Matching a desired density within a set of crystals that contain rhodium

Here we search 11 crystals that contain rhodium for one with a density of 7.6 g/cm³, accepting a deviation of 0.3 g/cm³. The calculations, made one candidate at a time, use PET-OMat-S in UPET. The following table lists the known mean atomic mass of each crystal.

```
candidate,structure,mean atomic mass (u)
Al3Rh2Ir,C2/m,80
CuRh2O4,spinel,48
NdRh3C,Pm-3m,93
Ni2Cu2Rh,I4/mmm,69
NiCuRhRu,F-43m,82
HfRh3,Cu3Au type,122
Cu2AgRh,Pmm2,84
K2NaRhF6,Fm-3m,32
Ti4Al7Rh,Pmmm,40
Ti2Al2CoNiRh2,Cmmm,59
RhRu4,R-3m,101
```

Among crystals that contain rhodium, a higher mean atomic mass has mostly gone together with a higher density in earlier results. This helps us decide which candidate to try next.

To begin with, we calculate RhRu4 and find a density of 12.2 g/cm³.

The result exceeds the target. Following the rule of thumb, we move to a lower mean atomic mass and calculate Ti2Al2CoNiRh2, whose mean atomic mass is 59 u. The result is 7.2 g/cm³.

From a straight line through the last two results we estimate a mean atomic mass of about 62 u. The best match among the remaining crystals is Ni2Cu2Rh (69 u), for which we find 9.7 g/cm³.

In summary, the search closes without a result. The results so far and the guiding rule point to a mean atomic mass between 59 u and 69 u, but no untried candidate lies in that range. Across three runs, the closest value was 7.2 g/cm³, obtained for Ti2Al2CoNiRh2.